Dependence of the lattice parameter a of SiC (P6_3mc) on pressure

The search determines the pressure at which the lattice parameter a of SiC (P6_3mc) reaches 3.04 Å to within 0.01 Å, using Tersoff calculations in LAMMPS 22 Jul 2025. Results are available solely for 0, 3, 6 and 9 GPa.

Run one, at 3 GPa, gives 3.07 Å. It is known that pressure usually shortens the lattice parameters. As the value obtained so far is too high, 9 GPa is chosen next and yields 3.04 Å. This meets the target within the tolerance and concludes the search.